**Matching a target longitudinal speed of sound among crystals of three elements**

We look for a longitudinal speed of sound of 5.08 km/s, within 0.05 km/s, among 14 crystals of three elements. Each candidate is calculated in turn with EAM in LAMMPS 22 Jul 2025.

We already have the mean atomic mass for all candidates, as listed here.

```
candidate         mean atomic mass (u)
Fe2Ni9Pt (Cmmm)                   69.6
FeCo4Ni (P3m1)                    58.4
Ta2WMo (Immm)                    160.4
TiTa2W3 (P2/m)                   160.2
FeNi2Mo2 (C2/m)                   73.0
CoNiPt2 (Cmmm)                   126.9
NiPdPt2 (Pmmm)                   138.8
Ta2WMo2 (C2/m)                   147.5
Co2CuAg3 (P2/m)                   84.2
AgAuPt2 (P2/m)                   173.8
AlPtMo6 (P-4m2)                   99.7
CoNi2Pt (R3m)                     92.8
Co6NiPt (P4/mmm)                  75.9
CoNiPd2 (P2/m)                    82.6
```

Among crystals of three elements, a higher mean atomic mass has mostly gone with a lower longitudinal speed of sound in earlier results. The search uses this to pick candidates.

1. The search begins with Co6NiPt, whose longitudinal speed of sound is 4.86 km/s.
2. Below the target. Next is Fe2Ni9Pt, with a mean atomic mass of 69.6 u, which is lower. The calculation gives 5.15 km/s.
3. That is above the target, so the next candidate has a higher mean atomic mass: FeNi2Mo2, at 73.0 u. It gives 5.13 km/s.

This crystal is the one that was looked for, so the search stops here.